**Tuning the biaxial strain in the (010) plane to reach a chosen strain normal to the plane for AlIn2AsN2 (Pm)**

Using PBEsol in the unnamed code, we searched for the biaxial strain in the (010) plane at which the strain normal to the plane of AlIn2AsN2 (Pm) equalled -1.648 % within 0.100 %. Calculations were limited to the settings -1.6, -0.8, +0.8 and +1.6 %.

We began at -1.6 % and obtained 1.305 %. Given a value that was too high, and given that a crystal that is stretched in a plane usually gets thinner across it, the search moved to +0.8 %. The calculation returned -0.729 %.

From the last two runs, a linear estimate put the target at about +1.88 %. The nearest setting we could use was +1.6 %. It gave -1.656 %. This fell within the tolerance, so the search was complete after three runs.